Formation energy of crystals that contain niobium: locating a target value

Among 13 crystals that contain niobium, we look for one with a formation energy of −2.153 eV/atom, to within 0.080 eV/atom. Candidates are calculated one after another with PBE in GPAW 26.7.0. The candidates, with their known mean atomic mass:

```
candidate     structure  mean atomic mass (u)
Nb2GaC         P6_3/mmc                 66.89
K2TaNbO6          Fm-3m                 44.80
TaNbMo2As4           Pm                 95.68
Hf3TaNb2C6        P-3m1                 81.19
TiNb2C3           P-3m1                 44.95
NbAg3        Cu3Au type                104.13
ScNbSn2          Pmn2_1                 93.82
ScNbSn2O6        P4/mmm                 47.13
Nb2GeSe            Imm2                 84.35
TaNbGaCo3         P-6m2                 86.73
TaNbAsP          Pmn2_1                 94.94
TaNbCS             Imm2                 79.48
Ta3NbGe2Se2          C2                117.37
```

For crystals that contain niobium, earlier results indicate that the formation energy is mostly higher where the mean atomic mass is higher. The choice of candidates follows this trend.

First candidate: ScNbSn2, with −0.209 eV/atom. Since the value exceeds the target, we move to a lower mean atomic mass and take K2TaNbO6, whose mean atomic mass is 44.80 u. The result is −2.587 eV/atom. A line through the last two points meets the target at a mean atomic mass of about 53.75 u. ScNbSn2O6, with 47.13 u, lies closest and yields −2.153 eV/atom. This is the crystal that was looked for. The search took three runs.